## Screening crystals of space group Amm2 for a target density

The task is to pick out, among 12 crystals of space group Amm2, one with a density of 12.5 g/cm³, within 0.2 g/cm³. Each candidate is calculated in turn with r2SCAN in VASP. What is known beforehand is the mean atomic mass of each crystal, listed in the table below.

```json
[
  {"candidate": "MgSn3O4", "mean atomic mass (u)": 56},
  {"candidate": "Si5GeSn2", "mean atomic mass (u)": 56},
  {"candidate": "Al4As3P", "mean atomic mass (u)": 45},
  {"candidate": "BaSrZr2O6", "mean atomic mass (u)": 50},
  {"candidate": "Ti3Al8Mo", "mean atomic mass (u)": 38},
  {"candidate": "Cs2Ag4BrCl5", "mean atomic mass (u)": 80},
  {"candidate": "Pd4Si3Sn2", "mean atomic mass (u)": 83},
  {"candidate": "TaCr2CN2", "mean atomic mass (u)": 54},
  {"candidate": "Cu5IrWMo", "mean atomic mass (u)": 99},
  {"candidate": "MgCu3O4", "mean atomic mass (u)": 35},
  {"candidate": "K3TaNb2O9", "mean atomic mass (u)": 42},
  {"candidate": "Sr3HfTaNbO9", "mean atomic mass (u)": 57}
]
```

For crystals of space group Amm2, previous calculations show that those with a higher mean atomic mass usually also have a higher density, and the search makes use of this trend.

The search starts with Si5GeSn2, which gives 3.9 g/cm³.

The value lies below the target. A higher mean atomic mass is needed, and Cu5IrWMo, with 99 u, gives 12.5 g/cm³.

With that, the target of 12.5 g/cm³ is met within the tolerance, and the search has found its crystal after two runs.